ZrB2 (P6/mmm): shortest interatomic distance as controlled by isotropic strain

Using PBE in the unnamed code, the isotropic strain was adjusted from run to run to bring the shortest interatomic distance of ZrB2 (P6/mmm) to 1.804 Å, within 0.003 Å. The available settings are limited to -1.5, -0.5, 0 and +1.5 %.

Run 1 is at 0 % and gives 1.831 Å.

The current value is too high, and stretching the lattice lengthens the bonds. The search therefore continued with -1.5 %, which produced 1.803 Å. This is within the tolerance of the target, so the search ends here.